Searching crystals that contain aluminium for a given minimum direct gap

Which of 10 crystals that contain aluminium has a minimum direct gap of 4.54 eV, within 0.10 eV? This is answered by calculating the minimum direct gap of one candidate at a time, with r2SCAN in VASP. Each candidate's mean atomic mass was available from the start and is listed below.

```
candidate,structure,mean atomic mass (u)
AlH2F,P4/mmm,12.00
AlB2N3,Cc,15.10
Zn6Al3GaO12,Cm,33.41
AlIn2AsP2,Imm2,65.58
Al3GaO6,R3,24.67
Al3GaInP5,R3m,42.04
AlIn3O6,R-3,46.74
Al2B3Sb5,Imm2,69.52
Al8AsP7,Cm,31.72
AlInS3,R-3,47.60
```

Among crystals that contain aluminium, earlier results suggest that the minimum direct gap mostly falls as the mean atomic mass rises. The search uses this to choose the next candidate. The first candidate is Al8AsP7, and its minimum direct gap comes out as 1.87 eV. The last result is too low, so a crystal with a lower mean atomic mass is next: AlH2F, whose mean atomic mass is 12.00 u. It gives 4.53 eV. This is the crystal that was looked for, found after two runs.